Out of 12 crystals of two elements, we look for a crystal whose maximum atomic spin moment comes to 2.79 μB, allowing 0.20 μB. Its maximum atomic spin moment is computed candidate by candidate with PW91 in PySCF. It should be kept in mind that the geometries come from a prior relaxation with PBEsol. From earlier calculations, we know the density of states near the Fermi level of each candidate. The values are collected in the table below.

| candidate | DOS within 0.2 eV of the Fermi level (states/eV per atom) |
|---|---|
| VSn2 (P6_422) | 0.6 |
| GdN (rock salt) | 0.0 |
| MnSe (NiAs type) | 0.6 |
| FeNi (P4/mmm) | 0.6 |
| MnTe (NiAs type) | 0.8 |
| Ni3Pt (Cu3Au type) | 1.5 |
| Fe3Pt (Cu3Au type) | 1.1 |
| Mn3Pt (Cu3Au type) | 1.1 |
| GdAs (rock salt) | 0.1 |
| GdP (rock salt) | 0.1 |
| SmS (rock salt) | 0.6 |
| MnS (NiAs type) | 0.6 |

Earlier results for crystals of two elements show that those with a higher density of states near the Fermi level mostly have a smaller maximum atomic spin moment. This trend guides the choice of which candidate to try next. Taking GdP first, we obtain 7.06 μB. That result is too high, so a crystal with a higher density of states near the Fermi level comes next: Fe3Pt, whose density of states near the Fermi level is 1.1 states/eV per atom. It gives 2.75 μB. This crystal is therefore the one the search was looking for.